The search covers 9 films with (11-20) faces and seeks a surface energy of 0.38 J/m², within 0.04 J/m². Each step is one PBEsol+D3 calculation in SIESTA 5.4.2.

From earlier calculations, the candidates have the following mean nearest-neighbour distances:

```json
[
  {"candidate": "LaAuO2(11-20)", "crystal structure": "R-3m", "film": "3.9 Å", "mean nearest-neighbour distance (Å)": 2.05},
  {"candidate": "CdS(11-20)", "crystal structure": "wurtzite", "film": "8.3 Å", "mean nearest-neighbour distance (Å)": 2.47},
  {"candidate": "MgGeN2(11-20)", "crystal structure": "P3m1", "film": "6.4 Å", "mean nearest-neighbour distance (Å)": 1.86},
  {"candidate": "InN(11-20)", "crystal structure": "wurtzite", "film": "9.0 Å", "mean nearest-neighbour distance (Å)": 2.13},
  {"candidate": "CdO(11-20)", "crystal structure": "wurtzite", "film": "5.4 Å", "mean nearest-neighbour distance (Å)": 2.14},
  {"candidate": "MgZnSe2(11-20)", "crystal structure": "R3m", "film": "6.1 Å", "mean nearest-neighbour distance (Å)": 2.45},
  {"candidate": "CdTe(11-20)", "crystal structure": "wurtzite", "film": "9.2 Å", "mean nearest-neighbour distance (Å)": 2.77},
  {"candidate": "Zn3Te2Se(11-20)", "crystal structure": "P3m1", "film": "6.4 Å", "mean nearest-neighbour distance (Å)": 2.52},
  {"candidate": "GaInSb2(11-20)", "crystal structure": "P3m1", "film": "4.5 Å", "mean nearest-neighbour distance (Å)": 2.67}
]
```

The choice uses a trend from earlier results for films with (11-20) faces: where the mean nearest-neighbour distance is larger, the surface energy is mostly lower. The search starts with LaAuO2(11-20), which gives 1.01 J/m². The result is above the target. A larger mean nearest-neighbour distance is needed, so CdS(11-20) (2.47 Å) comes next and gives 0.62 J/m². Drawing a straight line through the last two results gives a mean nearest-neighbour distance of about 2.73 Å. The closest remaining crystal is CdTe(11-20), at 2.77 Å, with 0.39 J/m². This is the crystal sought, and the search stops here after three runs.